For Al2GaAsP2 (P3m1), we look for the biaxial strain in the (0001) plane that brings the minimum direct gap to 2.947 eV, allowing a tolerance of 0.030 eV. Each run is a calculation with PBE0 in PySCF 2.15.1. For the structures themselves we relied on a previous relaxation with PBEsol. It is worth stating the constraint explicitly: the only settings available for runs are 0, +1, +2 and +3 %.

A first run at 0 % yields 3.108 eV. With the first run at one end of the range and its value too high, there is only one direction left to search. +1 % comes next and yields 2.966 eV. This is within the tolerance, and the search is complete after two runs.